The task is to pick out, from 9 point defects in crystals that contain aluminium, a crystal whose defect formation energy is 2.40 eV within 0.20 eV. Candidates are run one after another with PBEsol in GPAW 26.7.0.

The candidates and their maximum shifts of a host atom, known from earlier runs:

| candidate | crystal structure | defect | max. shift of a host atom (Å) |
|---|---|---|---|
| SrAl2Ga2 | Imm2 | Sr-on-Al antisite (5-fold site), cell of 25 atoms | 0.583 |
| Y6AlGaC2 | Fm-3m | Y vacancy, cell of 29 atoms | 0.142 |
| AlGa5Se3S3 | – | Se-on-Ga antisite (next to 1 Al, 2 S and 1 Se), sheet, cell of 36 atoms | 0.619 |
| AlInP2 | P-4m2 | In vacancy, cell of 31 atoms | 0.329 |
| MnAlGe | P4/nmm | Al vacancy, cell of 23 atoms | 0.127 |
| TiAl2Cu | P4/mmm | Cu vacancy, cell of 31 atoms | 0.069 |
| Al2SeS | – | Al vacancy (next to 1 Al and 3 S), sheet, cell of 35 atoms | 1.432 |
| Al2Pt | antifluorite | Al-on-Pt antisite, cell of 48 atoms | 0.096 |
| AlIn5P6 | Cm | Al-on-In antisite (site 3 of 5), cell of 24 atoms | 0.142 |

Within point defects in crystals that contain aluminium, earlier results suggest that a larger maximum shift of a host atom mostly means a higher defect formation energy. Candidates picked with that in mind.

Started with the Se-on-Ga antisite in AlGa5Se3S3. Its defect formation energy comes out at 2.03 eV.

Since the last result is too low, tried the Al vacancy in Al2SeS (a larger maximum shift of a host atom, 1.432 Å) and got 2.47 eV.

This is the crystal sought (target 2.40 eV). Search stopped after two runs.